## Screening of crystals that contain indium for a given maximum zone-centre phonon frequency without LO shift

This search looks for a maximum zone-centre phonon frequency without LO shift of 535.9 cm⁻¹, within 20.0 cm⁻¹, among 12 crystals that contain indium. Each candidate is calculated in turn with MACE-MPA-0 in MACE 0.3.16. The table gives the volume per atom of the candidates, taken from earlier calculations.

| candidate | structure | volume per atom (Å³) |
|---|---|---|
| Ga3In2As5 | I-4m2 | 26.14 |
| InBN2 | R3m | 10.66 |
| Sc2AlInN4 | P2/m | 11.16 |
| YIn2N3 | P-3m1 | 13.71 |
| InBi2BrO4 | P4/mmm | 17.42 |
| MgIn2SbP | P6_3mc | 26.86 |
| In3Au2 | P-3m1 | 23.99 |
| In3AgSe2N2 | P-4m2 | 21.63 |
| In2CuSbSe2 | I-4m2 | 28.89 |
| Sc2AlIn2N5 | C2/m | 11.55 |
| Mg2In2O5 | P6_3/mmc | 13.41 |
| LaSc2InO6 | R3 | 14.59 |

The choice of candidates follows a trend in earlier results for crystals that contain indium. There, a larger volume per atom mostly comes with a lower maximum zone-centre phonon frequency without LO shift. We start with Mg2In2O5, which gives 645.1 cm⁻¹. Since the value is above the target, we try InBi2BrO4, with a larger volume per atom of 17.42 Å³. This gives 532.6 cm⁻¹. With this result inside the tolerance, the search identifies this crystal and stops.